From a set of 12 crystals of space group P3m1, a crystal with a mean nearest-neighbour distance of 2.01 Å, allowing a deviation of 0.03 Å, is to be found. Each candidate is calculated individually in UPET at the PET-MAD-S 1.6 level. The mean atomic mass of each candidate is already known and is listed in the following table.

| candidate | mean atomic mass (u) |
|---|---|
| Y2AlGaN4 | 41.32 |
| Al2BSbP2 | 41.41 |
| TaC | 96.48 |
| Ga2SbAsN2 | 60.69 |
| CaZn2SbP | 64.71 |
| Ca2Zn2SeS3 | 48.26 |
| HgPbTeS | 141.86 |
| Zn6TeSeS4 | 60.59 |
| Al2InBi3 | 132.62 |
| Y3ScIn4B4N12 | 40.93 |
| VInC2 | 47.45 |
| GeSn4C3 | 72.94 |

Candidates are selected using a trend found in earlier results for crystals of space group P3m1: those with a higher mean atomic mass mostly have a larger mean nearest-neighbour distance. For HgPbTeS, the first candidate, the calculated mean nearest-neighbour distance is 2.77 Å. The last result exceeds the target. A candidate with a lower mean atomic mass is therefore calculated: Zn6TeSeS4 (60.59 u), which yields 2.36 Å. This result is above the target, so a crystal with a lower mean atomic mass is taken next: Y3ScIn4B4N12, whose mean atomic mass is 40.93 u. It gives 1.88 Å. Drawing a straight line through the last two points, the target should sit near a mean atomic mass of 46.25 u. VInC2 is nearest among those left, with 47.45 u, and comes out at 1.99 Å. The target is thereby met within the tolerance, and this crystal is taken as the one looked for.